## Search for the biaxial strain in the (0001) plane that gives AlAgS2 (P3m1) a target minimum direct gap

The question is at which biaxial strain in the (0001) plane the minimum direct gap of AlAgS2 (P3m1) reaches 2.91 eV, within 0.02 eV. Calculations with MVS in VASP 6.6.1 answer it. The calculations used structures relaxed earlier with r2SCAN. No runs can be made at settings other than -3, -1.5, 0, +1.5 and +3 %.

The first setting is 0 %. It yields 2.81 eV. This value is too low. One run does not show which way to go. A second run is therefore made at +3 %. It gives 2.95 eV. The last two results define a straight line. It meets the target near +2.1 %. The next run is at +1.5 %, the nearest available setting, and gives 2.91 eV. This matches the target of 2.91 eV closely enough. The search ends.